### Screening of films that contain bromine for a target electron affinity

Which of 12 films that contain bromine has an electron affinity of 3.97 eV within 0.10 eV? To answer this, the electron affinity was calculated candidate by candidate using PBEsol in GPAW. The candidates and their band gaps, as obtained in earlier calculations, are as follows.

```
candidate           crystal structure                    film  band gap (eV)
BaBiBrO2(100)                    I4mm                   8.1 Å          2.066
LiSbBr2F2(100)                 Pmn2_1                   5.9 Å          2.146
Li2BrCl(11-20)                   P3m1                   8.0 Å          5.263
LiBr(10-10)                  wurtzite                   3.6 Å          5.341
CsCdBr3(10-10)               P6_3/mmc                  13.2 Å          3.039
Zn6As3BrCl2(10-10)               P31m                   6.2 Å          1.442
Ag5Br2Cl3(100)                   Immm                   3.9 Å          2.260
TlBr(110)                   rock salt                  18.6 Å          2.105
YTlBr4(010)                      Cmmm                  15.7 Å          2.759
LiCrPBr(11-20)                   P3m1                   7.0 Å          0.176
NaAsBrF5(001)                       –  8 Å, Br at the surface          2.930
Cd3Br4F2(100)                  I4/mmm                  15.8 Å          1.765
```

Among films that contain bromine, a larger band gap has mostly gone with a smaller electron affinity in earlier results, and the selection was made accordingly.

The first candidate is CsCdBr3(10-10), with an electron affinity of 2.69 eV. Since the value falls short of the target, Cd3Br4F2(100) was taken next because of its smaller band gap of 1.765 eV. The result is 5.29 eV. A straight line through the last two results puts the target at a band gap of about 2.412 eV. Of the remaining candidates, Ag5Br2Cl3(100) (2.260 eV) comes nearest and gives 4.00 eV. This crystal is the one sought, and the search ends after three runs.